This study searches for the pressure that brings the lattice parameter a of ZrN (rock salt) to 4.5323 Å, to within 0.0030 Å, using PBEsol calculations in VASP. Only the settings 0, 2.5, 5 and 7.5 GPa were available for the runs.

We start at 0 GPa, where the calculation yields 4.5544 Å.

At this point the result is too high. It is known that pressure usually shortens the lattice parameters. This points the search toward 5 GPa, where the value is 4.5273 Å.

As the target lies between the results for 0 GPa and 5 GPa, we choose 2.5 GPa, in between, and obtain 4.5406 Å.

Both neighbouring settings, 2.5 GPa and 5 GPa, miss the tolerance, although the target of 4.5323 Å lies between their results. The search therefore reports 5 GPa as the closest, with 4.5273 Å. Interpolating linearly between the two results gives an estimate of about 4.1 GPa.